You wanted to know at which biaxial strain in the (001) plane RbBr (rock salt) has a density of 3.39 g/cm³, to within 0.01 g/cm³. I ran MS2 in GPAW 26.7.0 at several settings to find out. Keep in mind that the calculations can only be done at -1.6, -0.8, 0, +0.8 and +1.6 %.

The run at -0.8 % came first, with 3.34 g/cm³.

With the current value too low, and given that stretching a crystal usually lowers its density, the sensible next step was -1.6 %. It produced 3.39 g/cm³.

With that, the target of 3.39 g/cm³ is met within the tolerance, and the search is done.